I had 13 crystals that contain europium and wanted one with a maximum atomic spin moment of 6.69 μB, give or take 0.01 μB. Using PBE+U in VASP, I calculated the maximum atomic spin moment for one candidate after another.

Earlier calculations already give the volume per atom of each candidate, and I have collected them in the table below.

| candidate | volume per atom (Å³) |
|---|---|
| EuRu2BP (Cmcm) | 15.9 |
| EuPt2SeS2 (P4_12_12) | 27.1 |
| EuZn3Cu2 (Pnma) | 18.2 |
| Eu2Zn2In (P4/mbm) | 27.6 |
| EuMnSi (Pnma) | 22.9 |
| EuFe10Os2 (Immm) | 13.4 |
| Eu2Ag2Ge3 (Cmcm) | 23.2 |
| EuNi3Ge2 (P6/mmm) | 15.9 |
| Eu4Al2Si3 (P6_3/mmc) | 25.6 |
| Eu2AlFeF9 (P2_1) | 14.2 |
| Eu6Si5C2 (Pmmn) | 24.6 |
| Eu6Ag16C (Im-3m) | 22.5 |
| EuGa3Ni2 (Cmcm) | 17.1 |

Earlier results offer a useful hint for crystals that contain europium. Those with a larger volume per atom mostly also have a larger maximum atomic spin moment, so I chose with that in mind. First up is EuZn3Cu2, with a maximum atomic spin moment of 6.75 μB. Since the value is too high, I chose EuFe10Os2, with a volume per atom of 13.4 Å³, which is smaller. The result is 6.69 μB. This crystal fits the target of 6.69 μB, and I stopped there after two runs.